Tuning the minimum direct gap of BN (P-6m2) by biaxial strain in the (0001) plane

Target: minimum direct gap of BN (P-6m2) equal to 4.56 eV, tolerance 0.01 eV. Variable: biaxial strain in the (0001) plane. Method: rev-vdW-DF2. Program: Quantum ESPRESSO. Runs are available only at the following settings: -3, -2, -1 and 0 %.

Starting at 0 %, the result is 4.40 eV.

The first run used a setting at one end of the available range and gave a value below the target. Only settings on one side remain. The next run uses -2 % and gives 4.56 eV.

The tolerance is met. No further runs are made.